Data on crystals that contain magnesium: selection by bulk modulus

Which of 13 crystals that contain magnesium has a bulk modulus of 118 GPa, within 6 GPa? The bulk modulus is calculated for one candidate at a time, with PBEsol in the unnamed plane-wave code.

Earlier calculations provide the formation energy of every candidate. The values are shown below.

| candidate | structure | formation energy (eV/atom) |
|---|---|---|
| MgCd4Te5 | R3m | -0.4704 |
| MgIn4HgS8 | F-43m | -0.6922 |
| Mg2Cd2TeS3 | R3m | -0.9174 |
| Mg2GaIn3O8 | R-3m | -1.9804 |
| MgSiO3 | R3c | -2.7247 |
| Mg2Sc6N | Fm-3m | -0.4665 |
| MgZnCd2Te4 | I-4 | -0.4913 |
| MgTiN2 | P3m1 | -1.2906 |
| MgZnBi4O12 | Pm | -1.0327 |
| MgAl3B8 | Pmmm | -0.1224 |
| MgZnCd2O4 | Amm2 | -1.5121 |
| MgBeGe2As4 | I-4 | -0.1572 |
| MgZnCdO3 | P3m1 | -1.6649 |

Earlier results for crystals that contain magnesium show that those with a higher formation energy mostly have a lower bulk modulus. This was used to guide the choice of candidates.

MgCd4Te5 is calculated first. A bulk modulus of 40 GPa is obtained. Since the value is too low, a candidate with a lower formation energy is chosen. MgZnCd2O4 (-1.5121 eV/atom) gives 117 GPa. The target 118 GPa is thereby met, so this crystal was taken as the one looked for.